Search for the biaxial strain in the (10-10) plane that gives InN (wurtzite) a target maximum zone-centre phonon frequency without LO shift

The question is at which biaxial strain in the (10-10) plane the maximum zone-centre phonon frequency without LO shift of InN (wurtzite) reaches 548.9 cm⁻¹, within 1.0 cm⁻¹. Calculations with PBE in VASP answer it. Runs are possible only at the following settings: -2.25, -1.5, -0.75 and 0 %.

The search starts at -0.75 %. The result is 545.2 cm⁻¹. This is below the target. A second point is needed to see the trend. It is taken at -2.25 % and gives 555.9 cm⁻¹. A linear estimate from the last two runs gives about -1.27 %. The closest setting available is -1.5 %. The run there gives 550.9 cm⁻¹. The settings -1.5 % and -0.75 % are neighbours in the range. The target of 548.9 cm⁻¹ lies between their results. Neither result is within the tolerance. The closer one is -1.5 %, with 550.9 cm⁻¹. A straight line between the two results reaches the target at about -1.24 %.